# Candidate crystals of space group Pmm2 for a prescribed shear modulus

Which of 14 crystals of space group Pmm2 has a shear modulus of 51 GPa, within 2 GPa? Calculations with PBEsol in VASP are run for one candidate at a time.

Earlier calculations give the mean nearest-neighbour distance of each candidate. The values are listed below.

```
candidate      mean nearest-neighbour distance (Å)
SrTi2PbO6                                    2.028
MgZn5Te6                                     2.640
LuZrHf2                                      3.131
AlGaIn2Bi2As2                                2.611
MgCd3Te2SeS                                  2.625
Mg4Te3Se                                     2.685
GaB3SbAs3                                    2.173
GaIn3Sb4                                     2.739
TiVGe2                                       2.629
Ga4SbAs2P                                    2.428
Al3BAsP3                                     2.265
AlIn5As4P2                                   2.529
AlIn3As4                                     2.547
Ga3InSbAs2P                                  2.445
```

Earlier results for crystals of space group Pmm2 show that the mean nearest-neighbour distance and the shear modulus mostly move in opposite directions. This trend guides the choice of candidates.

For the first candidate, AlGaIn2Bi2As2, the shear modulus is 22 GPa.

The value falls short of the target, so the search moves to a smaller mean nearest-neighbour distance. The next candidate, Al3BAsP3, has 2.265 Å. It yields 51 GPa.

This crystal meets the target of 51 GPa within the tolerance. Two runs were needed in total.